### Screening crystals of space group R3m that contain antimony by their bulk modulus

Our task is to find a crystal. It should have a bulk modulus of 32 GPa, within 1 GPa. The candidates are 10 crystals of space group R3m that contain antimony, and we calculate them one by one with PBE in VASP 6.6.1.

The next table shows one known value per candidate. It is the formation energy, taken from earlier calculations.

\begin{tabular}{lr}
\hline
candidate & formation energy (eV/atom) \\
\hline
In4SbAsP2 & -0.166 \\
Al4SbAsP2 & -0.419 \\
GeSb7 & 0.049 \\
Ga5SbAs2P2 & -0.295 \\
AlIn3Sb3As & -0.151 \\
B4SbAsP2 & -0.009 \\
Al4GaSb2As3 & -0.313 \\
Al2In3SbAs4 & -0.246 \\
Ga4SbAsP2 & -0.278 \\
Sb3As5 & 0.007 \\
\hline
\end{tabular}

The formation energy is a good guide here. For crystals of space group R3m that contain antimony, earlier results show that a higher formation energy mostly means a lower bulk modulus. We choose candidates with this in mind.

Our first choice is Al2In3SbAs4. For it we obtain 51 GPa. The target is lower than this. We move to a crystal with a higher formation energy. That is AlIn3Sb3As, at -0.151 eV/atom. The result is 42 GPa. By a straight line through the last two points, the target lies near -0.045 eV/atom in formation energy. B4SbAsP2 (-0.009 eV/atom) is nearest and gives 133 GPa. Here the rule of thumb fails. B4SbAsP2 moved us away from the target. The formation energy does not explain everything. We continue. To bring the value down, the search turns to GeSb7, which has a higher formation energy of 0.049 eV/atom. Its result is 32 GPa. This crystal fits. The search is over.